**Which biaxial strain in the (110) plane gives HfSi2SnO8 (I-4m2) the minimum direct gap we want**

For HfSi2SnO8 (I-4m2), I searched for the biaxial strain in the (110) plane that gives a minimum direct gap of 2.245 eV, within 0.020 eV. The runs used PBE in GPAW. The runs are limited to 0, +1, +2 and +3 %.

The first run, at 0 %, gives 2.663 eV. Since the first run already used a setting at the end of the range, there was nowhere to go but back. Its value had been too high. I moved to +1 %. That run gives 2.538 eV.

A straight line through the last two runs reaches the target at about +3.3 %. The nearest available setting is +3 %, which gives 2.257 eV. That is within the tolerance, so the search stops here.

For reference, this is the full list of runs in order.

```
strain (%)  minimum direct gap (eV)
0                             2.663
1                             2.538
3                             2.257
```